This part of the data set asks at which thickness of a film with (010) faces the mean nearest-neighbour distance of CdGeN2 (Pna2_1) reaches 1.8617 Å, within 0.0030 Å. The answer comes from calculations with r2SCAN in the unnamed plane-wave code. The settings covered by the runs are 3.4, 6.9, 10.3 and 13.7 Å. No other settings can be checked with this data.

The first run, at 6.9 Å, gives 1.9024 Å.
This is too high. With one run it is not yet clear which way to go, so a second run is made at 3.4 Å. It gives 1.8598 Å.
This is within the tolerance, and the search ends after two runs.